For SiGeSn2 (P3m1), find the pressure that gives a density of 4.95 g/cm³, within 0.02 g/cm³. Method PBE, program CP2K. Choice of setting is restricted to 0, 1.5, 3 and 4.5 GPa.

The first setting, 0 GPa, gives 4.82 g/cm³.

Because pressure raises the density and the current value is too low, 1.5 GPa is tried next. It gives 4.96 g/cm³. This is within tolerance, and the search ends after two runs.